**Searching among crystals that contain indium for a given maximum zone-centre phonon frequency without LO shift**

In this exercise, the maximum zone-centre phonon frequency without LO shift of 10 crystals that contain indium is calculated candidate by candidate with PET-OMat-S in UPET, until one is found at 619 cm⁻¹ within 20 cm⁻¹.

For each candidate, the bulk modulus has already been calculated. The table gives these values.

| candidate | bulk modulus (GPa) |
|---|---|
| ScGaIn2O6 (P-6m2) | 158 |
| Al2In3As3P2 (R3m) | 58 |
| GaIn2As2N (P3m1) | 63 |
| YInN2 (Cmmm) | 150 |
| In2Ag3Bi2 (C2/m) | 50 |
| InCuTeS (I2_12_12_1) | 52 |
| NaYInAg (P4mm) | 19 |
| Sc2AlIn2N5 (R3m) | 187 |
| GaIn3Sb4 (Cm) | 37 |
| In3Sb2P (Imm2) | 43 |

Earlier results for crystals that contain indium show that those with a higher bulk modulus mostly have a higher maximum zone-centre phonon frequency without LO shift as well. This guides the choice of the next candidate.

1. The first calculation, for GaIn2As2N, yields a maximum zone-centre phonon frequency without LO shift of 529 cm⁻¹.
2. This is too low, so a crystal with a higher bulk modulus is taken next: YInN2, with a bulk modulus of 150 GPa. It gives 527 cm⁻¹.
3. The result for YInN2 does not follow the expected tendency, moving away from the target. We conclude that the bulk modulus is not all that counts and carry on. Since the value is too low, the next candidate should have a higher bulk modulus. We choose Sc2AlIn2N5 (187 GPa), which gives 642 cm⁻¹.
4. The result exceeds the target. We therefore turn to ScGaIn2O6, whose bulk modulus is lower at 158 GPa, and obtain 626 cm⁻¹.

The result matches the target of 619 cm⁻¹ within the tolerance, so this is the crystal we were looking for.